Crystals that contain niobium: search for a crystal with the required formation energy

This record covers a search among 14 crystals that contain niobium for a formation energy of -1.1637 eV/atom within 0.0400 eV/atom. The formation energy of each candidate was calculated individually, using PBEsol in GPAW.

For all candidates, the mean atomic mass was available beforehand, as listed below.

| candidate | mean atomic mass (u) |
|---|---|
| ZrTi2NbGe4 (Pmmm) | 71.30 |
| Nb2CN (P-3m1) | 52.96 |
| TaNb2VP4 (Cm) | 67.70 |
| Nb3V2N5 (Amm2) | 45.06 |
| TaNbP2 (Cc) | 83.95 |
| NbMnB2O6 (R-3) | 26.55 |
| Ta2NbCo9 (P4/mmm) | 82.10 |
| TiNbN2 (P3m1) | 42.20 |
| Ta5Nb2Ru7 (P4/mmm) | 128.43 |
| Y2ZrNb (Pmm2) | 90.49 |
| Ta2Nb3N5 (Cm) | 71.07 |
| Ta3NbC4 (Pm-3m) | 85.47 |
| Nb3Si (Cu3Au type) | 76.70 |
| TaNbN (P1) | 95.95 |

For crystals that contain niobium, earlier results indicated that the formation energy was mostly higher where the mean atomic mass was higher. The search made use of this.

Run one was done for TaNb2VP4 and gave -1.0241 eV/atom.

To bring the value down, a lower mean atomic mass was needed. Nb2CN, at 52.96 u, was calculated and returned -0.9823 eV/atom.

For Nb2CN, the value went the wrong way despite the mean atomic mass. Other factors evidently played a part, and the search went on. To bring the value down, a lower mean atomic mass was needed. TiNbN2, at 42.20 u, was calculated and returned -1.1532 eV/atom.

The target of -1.1637 eV/atom was met by TiNbN2, at -1.1532 eV/atom, after three runs.